Among 8 crystals that contain tantalum, the goal is an elastic constant C11 of 205.76 GPa, within 9.00 GPa. Candidates are calculated individually with SevenNet-0 using SevenNet 0.13.0. From earlier calculations, the volume per atom of each candidate is already known:

```
candidate,structure,volume per atom (Å³)
Na2TaNbO6,R-3,12.3
TaMnAlCo,F-43m,13.3
Ta2NbCN2,P3m1,11.3
TaCo2Cu,P4/mmm,12.3
TaAl,P4/mmm,16.7
TaCu2Rh,P4/mmm,14.0
Ta2NbC3,I4/mmm,11.3
SrCaTa2O6,P4/mmm,13.3
```

In crystals that contain tantalum, the volume per atom and elastic constant C11 have tended to move in opposite directions in earlier results: a larger volume per atom mostly means a lower elastic constant C11. That guides the search. First up is Ta2NbCN2, and its elastic constant C11 is 435.92 GPa. Since the result is too high, I moved to a crystal with a larger volume per atom, namely TaMnAlCo (13.3 Å³), which gives 241.28 GPa. The linear estimate from the last two results is a volume per atom of roughly 13.7 Å³. TaCu2Rh, with 14.0 Å³, is the closest of those left, and its result is 198.66 GPa. With this result the crystal counts as a match for 205.76 GPa, and no further candidates need to be checked.